We determine the biaxial strain in the (111) plane at which the minimum direct gap of AlSb (zinc blende) reaches 0.72 eV to within 0.03 eV, using PBE calculations in CP2K. No settings other than 0, +1, +2 and +3 % were included in the calculations.

An initial run at +1 % yields 1.08 eV. With the result too high and only one point available, the trend cannot be inferred, so we also calculate at +2 %, obtaining 0.89 eV. A linear estimate from the two latest runs gives approximately +2.9 %. Running at the nearest available setting, +3 %, yields 0.72 eV. This value meets the target within the tolerance, and no further calculations are required.